I ask which of 11 crystals that contain aluminium has a shear modulus of 108.93 GPa, within 4.00 GPa, and calculate the shear modulus for one candidate at a time with LDA in CP2K.

The following table collects the formation energies of the candidates, taken from earlier calculations.

| candidate | formation energy (eV/atom) |
|---|---|
| Al3BiO6 (R3) | −2.70 |
| ScAlO3 (R3c) | −3.63 |
| Al4TeSeS2 (P3m1) | −0.71 |
| AlIn2SbAs2 (P3m1) | −0.19 |
| ScAlN2 (R-3m) | −1.96 |
| AlGa2SbP2 (P3m1) | −0.32 |
| Al2InP2N (I-4m2) | −0.57 |
| Al4SbAs3 (P3m1) | −0.39 |
| Al4PN3 (P-43m) | −1.20 |
| Al2GaAs2P (I-4m2) | −0.48 |
| InAlN2 (R-3m) | −0.69 |

In earlier results for crystals that contain aluminium, crystals with a higher formation energy mostly had a lower shear modulus. I rely on this when picking the next candidate.

The first candidate is Al4TeSeS2, and its shear modulus comes out as 19.91 GPa. The value falls short of the target. Next comes Al3BiO6, with a lower formation energy of −2.70 eV/atom, and it gives 101.42 GPa. The result stays under the target, so the next candidate should have a lower formation energy. For ScAlO3, with −3.63 eV/atom, I get 109.36 GPa. So this is the crystal the search was meant to find.